This record covers a search among 11 films that contain oxygen for an electron affinity of 4.29 eV within 0.20 eV. The electron affinity of each candidate was calculated individually, using HSE06@PBE in GPAW. The geometries used were taken from prior relaxations with PBEsol.

From earlier calculations, the band gap was available for every candidate:

| candidate | crystal structure | film | band gap (eV) |
|---|---|---|---|
| Cd2SnO4(010) | Pbam | 10.0 Å | 2.021 |
| Y2HfGeO7(010) | Cm | 13.9 Å | 5.315 |
| BaLa2ZrO6(001) | P2_1/c | 6.0 Å | 4.249 |
| GaInO3(100) | – | 13 Å, In at the surface | 3.406 |
| GeSnO4(110) | I4_1md | 6.9 Å | 3.311 |
| Zn3CdO4(11-20) | P3m1 | 6.6 Å | 2.655 |
| ZrSi3O8(010) | Cmmm | 9.5 Å | 4.487 |
| ZnCdSnO4(010) | – | 10 Å, Zn at the surface | 2.455 |
| CdO(110) | – | 9 Å, Cd at the surface | 1.391 |
| Ba2ZrO4(001) | I4/mmm | 13.4 Å | 4.168 |
| LuNbO4(110) | I4_1/amd | 5.0 Å | 5.511 |

Among films that contain oxygen, earlier data showed band gap and electron affinity mostly moving in opposite directions: a larger band gap usually meant a smaller electron affinity. Candidates were picked accordingly.

The first candidate was Ba2ZrO4(001), with an electron affinity of 0.83 eV.

To bring the value up, a smaller band gap was needed. CdO(110), at 1.391 eV, was calculated and returned 5.45 eV.

The last two results, joined by a straight line, indicated a band gap of roughly 2.088 eV. The next candidate was Cd2SnO4(010) (2.021 eV), giving 5.15 eV.

A straight line through the last two results put the target at a band gap of about 3.827 eV. Of the remaining candidates, GaInO3(100) came nearest (3.406 eV) and gave 4.54 eV.

The search was closed after four runs with no crystal found. The guiding rule and the results placed the required band gap between 3.406 eV and 4.168 eV. No remaining candidate had a band gap in that interval. The nearest value recorded was 4.54 eV, for GaInO3(100).